Here there are 16 crystals that contain tin, and the goal is the one whose band gap comes to 2.52 eV, within 0.10 eV. Each candidate is calculated separately with HSE06, using VASP 6.6.1. All crystal structures had been relaxed with PBE before these calculations were run.

Here is the mean atomic mass for each candidate, known before we start:

```
candidate     structure  mean atomic mass (u)
SnPN3              Amm2                 38.34
Sn3Sb4           P6_3/m                120.45
HfSiGeSnO8         Pmmm                 43.83
Ge7SnPb4             Cm                121.33
Ti2SnPbO6           R-3                 51.76
Sr2TiSnO6          P4mm                 43.78
MgTa2SnO8          Amm2                 52.74
Si3Sn2C5           P3m1                 38.17
GeSnO4            F-43m                 42.56
ZnGeSnO4           Pmma                 45.82
SiSn3S8              C2                 53.39
Sn3Te2           P2_1/m                122.27
ZnCd3Sn2Se5S       P3m1                 88.91
Ge2Sn4Te5Se        P3m1                111.42
SnPb2Se3          P-3m1                128.34
MgV2SnO8           Amm2                 31.07
```

What guides the choice is a trend in earlier results for crystals that contain tin: where the mean atomic mass is higher, the band gap is mostly smaller.

First up is Ge7SnPb4, which gives 0.00 eV. Since that is too low, SiSn3S8, with a lower mean atomic mass of 53.39 u, is next. Result: 3.16 eV. The result is too high, so a crystal with a higher mean atomic mass comes next: ZnCd3Sn2Se5S, with a mean atomic mass of 88.91 u. It gives 1.05 eV. So here is where the search ends up. Going by the results so far and the rule we used to steer it, the crystal we want should have its mean atomic mass somewhere between 53.39 u and 88.91 u, but none of the untried candidates falls in that window. After three runs, the closest we got was the value of SiSn3S8, at 3.16 eV.